## Exercise: searching crystals of space group P-4m2 for a wanted density

The task is to find, among 8 crystals of space group P-4m2, a crystal whose density is 5.47 g/cm³. A deviation of 0.07 g/cm³ is allowed. The calculations use RPBE+D3 in VASP 6.6.1, one crystal after another.

For every candidate we already know the mean atomic mass. The table gives it.

```
candidate  mean atomic mass (u)
B2SbAs                       55
InAlSb2                      96
Ga2SbAs                      84
Hg2SeS                      128
GaBP2                        36
InBP2                        47
In2SbAs                     107
Al2SbAs                      63
```

Earlier results for crystals of space group P-4m2 show that those with a higher mean atomic mass mostly have a higher density. We use this to choose the next candidate.

The first candidate is Ga2SbAs. Its density comes out as 5.27 g/cm³.

We are too low. A crystal with a higher mean atomic mass should help. InAlSb2 has 96 u and gives 4.90 g/cm³.

For InAlSb2 the value moved the wrong way. The rule of thumb fails here. The mean atomic mass alone does not decide the result. We continue. We are too low. A crystal with a higher mean atomic mass should help. In2SbAs has 107 u and gives 5.43 g/cm³.

So this is the crystal we wanted. The search took three runs.